Finding the strain along [11-20] under uniaxial stress that gives MgHgS2 (R3m) a set volume per atom

Target: a volume per atom of 23.226 Å³ for MgHgS2 (R3m), within 0.008 Å³. Calculations with LDA in VASP 6.6.1 search over strain along [11-20] under uniaxial stress. Only the settings -2.4, -1.6, -0.8 and 0 % are available for runs.

The search starts at -0.8 % and gets 23.276 Å³. Because stretching a crystal usually gives it more volume, a value that is too high points to -2.4 %. That setting gives 23.170 Å³. On a straight line through the last two points, the target lies at about -1.55 %. A run at the nearest setting, -1.6 %, gives 23.225 Å³. That is close enough to 23.226 Å³, within tolerance, so no further run is made.

All runs, in the order made:

| strain (%) | volume per atom (Å³) |
|---|---|
| -0.8 | 23.276 |
| -2.4 | 23.170 |
| -1.6 | 23.225 |